This section seeks the strain along [010] under uniaxial stress for which ZrHf2TaSe8 (P2/m) attains a volume per atom of 24.351 Å³, allowing a deviation of 0.020 Å³. The volume per atom is calculated with r2SCAN+D3(BJ) using VASP. Runs were possible at -1, -0.5, 0, +0.5 and +1 % only, and the discussion below is confined to these settings.

The search begins at 0 %, where the result is 24.290 Å³. At +1 %, the calculation gives 24.438 Å³. This setting was selected because the preceding value was too low and because stretching a crystal usually gives it more volume. A straight line through the last two results reaches the target at about +0.41 %. The nearest available setting is +0.5 %, which gives 24.362 Å³. This is sufficiently close to the target value of 24.351 Å³, and the search ends here.

For reference, the following table lists every run in the sequence in which it was performed.

```
strain (%)  volume per atom (Å³)
0                         24.290
1                         24.438
0.5                       24.362
```